Goal: find among 14 crystals that contain gold a crystal whose effective hole mass is 1.219 mₑ, within 0.090 mₑ. Each candidate was calculated separately with r2SCAN in VASP 6.6.1.

The table below lists the band gap of each candidate, taken from earlier calculations.

```
candidate       structure  band gap (eV)
La3Au3As4           I-43d            0.8
AlAuSe2             I-42d            0.6
AlIn3Cu2Au2Te8         C2            0.3
KAuSe                Cmcm            2.2
Cs3AuSe          P6_3/mmc            2.1
Rb2Au2I5Cl             Cm            0.7
CsAu3S2             P-3m1            2.4
Au2MoO4            spinel            0.7
LiAuH2S2               Pm            1.1
AuBr             I4_1/amd            2.4
K4AgAuBi2            C2/m            1.3
Cs2AgAuBr3Cl3        Fmm2            0.6
Al4Ag3AuO8           Imm2            1.2
AuIrS2               R-3m            1.3
```

Earlier results for crystals that contain gold showed that those with a larger band gap mostly have a larger effective hole mass. This guided the choice of candidates.

1. A first calculation for Al4Ag3AuO8 gave 0.528 mₑ.
2. The result fell short of the target, so we went to Cs3AuSe, whose band gap of 2.1 eV is larger. It gave 3.072 mₑ.
3. This was too high, so a crystal with a smaller band gap came next: K4AgAuBi2, whose band gap is 1.3 eV. It gave 1.261 mₑ.

So this was the crystal in question, found after three runs.